The exercise asked at which biaxial strain in the (001) plane the minimum direct gap of ScAlGaInO6 (Cm) reached 3.20 eV, within 0.03 eV. Calculations with PBE in GPAW 26.7.0 were used to answer it. We took the crystal structures as previously relaxed with PBEsol. The available settings were -1.2, 0, +1.2 and +2.4 %, and no calculations were made between or beyond them.

At 0 %, the first calculation gave 3.02 eV.

The value was too low. Since one run could not tell us the direction, we tried −1.2 % next and obtained 3.20 eV.

This fell within the tolerance, so the search was complete after two runs.